I looked for the biaxial strain in the (100) plane that gives Ta2O5 (Cmmm) a density of 7.37 g/cm³, allowing 0.02 g/cm³ either way. The calculations use PBE in VASP 6.6.1. The available runs cover -2, -1, 0, +1 and +2 % and nothing in between.

The first run, at −2 %, gives 7.61 g/cm³. At this point the value was too high, and it is known that stretching a crystal usually lowers its density. Following that, I tried 0 %, which gave 7.41 g/cm³. The last step went the right way but not far enough, so I go further, to +1 %. It gives 7.31 g/cm³. No available setting hits the target of 7.37 g/cm³ within the tolerance. It lies between the results of 0 % and +1 %, which are next to each other. Of these two, 0 % comes closest, giving 7.41 g/cm³. By a straight line between them, the target would be reached at about +0.4 %.